**Density of CdS (zinc blende) as a function of biaxial strain in the (001) plane**

This search looks for the biaxial strain in the (001) plane that gives CdS (zinc blende) a density of 4.91 g/cm³, with a tolerance of 0.01 g/cm³. All runs use PBEsol in Quantum ESPRESSO. The available settings are limited to -3.6, -2.4, -1.2 and 0 %.

A first calculation at 0 % yields 4.83 g/cm³.

So far the value was too low. The next setting, -2.4 %, lies on the side indicated by the fact that stretching a crystal usually lowers its density. Its result was 4.90 g/cm³.

The target of 4.91 g/cm³ is met within the tolerance, and the search is complete.